### Searching crystals of space group C222 for a target volume per atom

The search asks which of 11 crystals of space group C222 has a volume per atom of 19.188 Å³, within 0.400 Å³. The volume per atom is calculated with LDA in CP2K, one candidate at a time.

The known mean atomic masses of the candidates are given in the table that follows.

| candidate | mean atomic mass (u) |
|---|---|
| Y2Sc5InN8 | 39.3 |
| ZrSi2O6 | 27.0 |
| TiGe2O6 | 32.1 |
| Ga6AsP5 | 54.0 |
| Y2Sc5GaN8 | 36.5 |
| In6AsP5 | 76.6 |
| TiMo2Si6 | 45.4 |
| Al4Ga2As4PN | 49.3 |
| Al6AsP5 | 32.6 |
| TiSi2O6 | 22.2 |
| Si2CO6 | 18.2 |

Since earlier results for crystals of space group C222 show that those with a higher mean atomic mass mostly also have a larger volume per atom, the mean atomic mass served as a guide in choosing the next candidate.

The search starts with ZrSi2O6, whose volume per atom comes out at 16.695 Å³. The result is too low. A crystal with a higher mean atomic mass is chosen next, namely Y2Sc5GaN8, with 36.5 u, and the calculation gives 11.576 Å³. With Y2Sc5GaN8, the result moved the wrong way despite the rule of thumb, so other factors besides the mean atomic mass play a part. The search is continued. To bring the value up, the search turns to Ga6AsP5, which has a higher mean atomic mass of 54.0 u. Its result is 20.104 Å³. A straight line through the last two results puts the target at a mean atomic mass of about 52.1 u. Of the candidates left, Al4Ga2As4PN comes closest, with 49.3 u, and gives 19.259 Å³. With this the search ended, since this crystal meets the target of 19.188 Å³, after four runs in total.